### Control of uniaxial stress in V3Ag2TeS6 (P-62m) by strain along [1-100] under uniaxial stress

This memo describes a search for the strain along [1-100] under uniaxial stress at which V3Ag2TeS6 (P-62m) has a uniaxial stress of -1.3 GPa, with a tolerance of 0.3 GPa. The calculations use PET-OMat-S in UPET 0.3.1. Only the following settings can be evaluated: -2.4, -1.2, +1.2 and +2.4 %.

An initial run is made at -2.4 % and gives -2.9 GPa. With the result too low, the next setting is chosen on the side indicated by physics: more stretching needs more tensile stress. The run at +1.2 % returns 1.3 GPa. Using a linear estimate from the last two runs, the target lies at about -1.0 %. The nearest available setting, -1.2 %, gives -1.4 GPa. The result is close enough to the target, and the search stops after three runs.